## A wanted bulk modulus and where to find it among crystals of space group Pn-3m

Among 11 crystals of space group Pn-3m, we look for one whose bulk modulus equals 77.5 GPa to within 5.0 GPa. The bulk modulus is calculated with PBEsol in VASP, one candidate after another. From earlier calculations we already know the volume per atom of each candidate, as listed in the following table.

```
candidate  volume per atom (Å³)
KNa3O2                    16.27
Cu2O                      12.63
Ni2SiGe3                  14.66
Al3GaAu2                  18.10
Au2S                      23.92
Cu3Sb2                    20.49
NaLi3S2                   17.47
Co2Si3Ge                  12.94
Co2SiGe3                  14.03
Cd3Sb2                    30.15
NaLi3Te2                  25.14
```

For crystals of space group Pn-3m, earlier results suggest that the volume per atom and the bulk modulus tend to move in opposite directions: a larger volume per atom mostly comes with a lower bulk modulus. This helps us choose among the candidates. The search opens with NaLi3Te2, whose calculated bulk modulus is 25.0 GPa. As the last result is too low, we pick Cu3Sb2, whose volume per atom of 20.49 Å³ is smaller, and find 79.9 GPa. With this result inside the tolerance, we have found the crystal we were looking for.